Which pressure gives Ga2Se3 (R-3c) the wanted volume per atom

To find the pressure that gives Ga2Se3 (R-3c) a volume per atom of 20.84 Å³ within 0.03 Å³, I ran PBEsol calculations in GPAW 26.7.0. Settings other than 0, 0.5, 1 and 2 GPa cannot be run.

Run one, at 0 GPa: 21.33 Å³. The value so far is too high. Since pressure lowers the volume per atom, the next run was 0.5 GPa, which gave 21.19 Å³. Drawing a straight line through the last two results puts the target near 1.75 GPa. I ran the nearest setting, 2 GPa, and got 20.82 Å³. That is close enough to 20.84 Å³, so no further runs are needed.